We determine the strain along [110] under uniaxial stress at which ScInN2 (P4/mmm) attains a minimum direct gap of 0.829 eV to within 0.010 eV, using PBEsol in the unnamed plane-wave code. No setting other than 0, +1.2, +2.4 and +3.6 % can be sampled.

At +2.4 %, the initial calculation yields 0.810 eV. The value is too low. To learn which way to move, a second run at +3.6 % is made, giving 0.760 eV. That step was in the wrong direction. A run on the opposite side, at 0 %, yields 0.914 eV. The target lies between the results at 0 % and +2.4 %, so +1.2 % is next. It gives 0.862 eV. The target of 0.829 eV lies between the results for the neighbouring settings +1.2 % and +2.4 %, but neither is within the tolerance. The closest is +2.4 %, with 0.810 eV. Linear interpolation between the two places the target at about +2.0 %.